### Strain along [1-100] under uniaxial stress as a means of setting the mean nearest-neighbour distance of Si2GeSn (P3m1)

The question addressed here is what strain along [1-100] under uniaxial stress gives Si2GeSn (P3m1) a mean nearest-neighbour distance of 2.441 Å, within 0.001 Å. It is answered by a sequence of PET-OMAD-S calculations in UPET. Calculations are available only at the following settings: -2.25, -1.5, -0.75 and 0 %.

A first calculation at -0.75 % returns 2.448 Å. So far the result is too high. It is known that stretching a crystal usually moves its atoms apart. The search therefore moves to -1.5 %, which yields 2.444 Å. A straight line through the last two runs reaches the target at about -2.06 %. The nearest available setting is -2.25 %, which gives 2.441 Å. This value meets the target of 2.441 Å within the tolerance, which concludes the search.